# Finding the strain along a shortest lattice vector under uniaxial stress that gives InS (single layer) a chosen ionisation energy

At which strain along a shortest lattice vector under uniaxial stress does the ionisation energy of InS (single layer) reach 6.933 eV within 0.005 eV? Determined by calculations with HSE06 in VASP 6.6.1. Geometries come from a relaxation with PBEsol. The available settings are limited to -2.4, -1.2, 0, +1.2 and +2.4 %.

At −1.2 % the value is 6.947 eV. The result is too high, but a single run does not give the direction. At −2.4 %: 6.965 eV. A straight line through the last two runs reaches the target at about −0.3 %. The nearest available setting, 0 %, gives 6.930 eV. That matches 6.933 eV within tolerance, and the search stops here, after three runs.